The question: which of 10 crystals of space group P4/mmm that contain fluorine has a volume per atom of 21.854 Å³, within 0.400 Å³? We calculate the volume per atom with PBEsol in VASP 6.6.1, one candidate at a time.

The table below gives the mean atomic mass of each candidate, which is known beforehand.

\begin{tabular}{lr}
\hline
candidate & mean atomic mass (u) \\
\hline
RbNb4O5F & 50.55 \\
BaSrLi2F6 & 35.28 \\
CsLiF2 & 44.46 \\
RbCoF3 & 40.28 \\
NbTeF2 & 64.63 \\
Rb2IF & 79.21 \\
CaCdF4 & 38.08 \\
CsNaF2 & 48.47 \\
CdPbF4 & 65.93 \\
CsKF2 & 52.50 \\
\hline
\end{tabular}

Earlier results give a guide for crystals of space group P4/mmm that contain fluorine: when the mean atomic mass is higher, the volume per atom is mostly larger as well. The first candidate, CsLiF2, comes out at 20.906 Å³. That is too low, so next we take a crystal with a higher mean atomic mass: CsNaF2, whose mean atomic mass is 48.47 u. It gives 21.630 Å³. This crystal meets the target, and we stop after two runs.